Selection by effective electron mass within a set of crystals that contain strontium

Using PBEsol in CP2K, we calculated the effective electron mass for one candidate at a time in order to find which of 11 crystals that contain strontium reaches 0.380 mₑ within 0.010 mₑ.

The band gap of each candidate, as obtained in earlier calculations, appears in the table below.

```
candidate	band gap (eV)
BaSr2O3 (Cmcm)	2.6
BaSrBi4O12 (P2/m)	1.5
SrBPF10 (P-62m)	7.2
BaSrZrHfO6 (R-3m)	3.3
Ba3SrTaNbO9 (P3m1)	3.0
Sr2ZrHfO6 (R3m)	3.6
SrTi2PbO6 (Fm-3m)	1.8
SrSc2HfO6 (P4/mmm)	1.7
SrCaZr2O6 (Imm2)	3.7
SrMgSe2 (P4/mmm)	0.8
BaSrZr2O6 (Pmma)	3.3
```

For crystals that contain strontium, previous calculations indicate that those with a larger band gap mostly also have a larger effective electron mass, and the next candidate was chosen on this basis.

The first candidate, BaSrZrHfO6, gave an effective electron mass of 0.461 mₑ. The result lies above the target. The next candidate, BaSr2O3, has a smaller band gap (2.6 eV) and gave 0.677 mₑ. The result for BaSr2O3 moved away from the target, contrary to the rule of thumb, which indicates that the band gap is not the only factor. The search was nevertheless continued. With the result above the target, the search moved to SrMgSe2, whose band gap is smaller at 0.8 eV, and obtained 0.105 mₑ. A straight line through the last two results places the target at a band gap of about 1.7 eV. Of the remaining candidates, SrSc2HfO6 (1.7 eV) comes closest, and it gave 0.600 mₑ. A linear estimate based on the two latest results puts the target near a band gap of 1.3 eV. The nearest remaining candidate is BaSrBi4O12, with 1.5 eV, which yielded 0.383 mₑ. As the value lies within the tolerance, this is the crystal sought, found after five runs.